Aim: find the share of K replaced by Cs at which KBr (rock salt) has a longitudinal speed of sound of 2.814 km/s, within 0.040 km/s. The runs use PBEsol in VASP. Worth bearing in mind that runs are limited to 0, 25, 50, 75 and 100 %.

We begin at 0 %, which gives 3.066 km/s.

Value too high on the first run, at the limit of the range. With only one side left to try, 25 % is the obvious next step. It returns 2.793 km/s.

Inside the tolerance, so no further runs are needed. Two runs in all.

Between the runs, an interpolation puts the exact value of 2.814 km/s at about 23.1 %.